## Searching crystals that contain oxygen for a target minimum direct gap

One at a time, 11 crystals that contain oxygen are calculated with HSEsol in VASP 6.6.1 until one reaches a minimum direct gap of 2.131 eV, within 0.100 eV. Before these calculations, all structures had been relaxed with PBE+D3(BJ).

The mean atomic mass is already known for every candidate:

```
candidate           mean atomic mass (u)
VOF3 (Pnc2)                           25
AuSbO2 (P4mm)                         88
SnO2 (P6_3mc)                         50
VOF3 (P2_1/c)                         25
MgZnSn2O4 (P4/nmm)                    49
Hg6Si2O7 (C2/m)                       91
Bi2S2O (P4/nmm)                      100
NiO2 (P-3m1)                          30
Sn3PbO4 (Amm2)                        78
ScAlO3 (P3m1)                         24
V2O5 (P2_1/m)                         26
```

The choice draws on earlier results for crystals that contain oxygen: there, a higher mean atomic mass usually comes with a smaller minimum direct gap. For V2O5, the first candidate, the minimum direct gap comes out as 3.031 eV. Above the target. Next is MgZnSn2O4, whose mean atomic mass is higher at 49 u, giving 2.181 eV. The search ends here. This crystal meets the target of 2.131 eV.